You want to know which of 13 crystals that contain sulfur comes to a volume per atom of 20.22 Å³, give or take 0.40 Å³. I work through them one at a time with optPBE-vdW in VASP.

The mean atomic mass is known for all candidates, as listed below.

| candidate | structure | mean atomic mass (u) |
|---|---|---|
| Cu2HgGeS4 | I-42m | 66 |
| ScMn3S4 | R-3m | 42 |
| Zr5Se3S | Cm | 81 |
| TiMoTe2S2 | P-6m2 | 77 |
| TiSn2Se4S2 | P-3m1 | 74 |
| Ga2TeS2 | I4_1md | 66 |
| SnS2 | CdI2 type | 61 |
| SiTeS | Ima2 | 63 |
| Nb3SnS8 | P-3m1 | 54 |
| Zr2TiSe4S2 | P-3m1 | 68 |
| Ag2C2SN2O | Pm | 39 |
| ZnS | P3m1 | 49 |
| CuCSN | P6_3mc | 30 |

I let earlier results for crystals that contain sulfur guide the choice. In those, the volume per atom is mostly larger where the mean atomic mass is higher.

1. For Zr2TiSe4S2, the first candidate, the volume per atom comes out at 24.28 Å³.
2. The value is too high. Next is Nb3SnS8, with a lower mean atomic mass of 54 u, and it gives 21.96 Å³.
3. From the last two results, a straight line gives about 43 u for the mean atomic mass. I take ScMn3S4 (42 u), the nearest candidate left, and get 17.34 Å³.
4. The linear estimate from the last two results points to a mean atomic mass of about 49 u. ZnS is nearest among those left, with 49 u, and comes out at 20.43 Å³.

That is within the tolerance, so this is the crystal the search was for.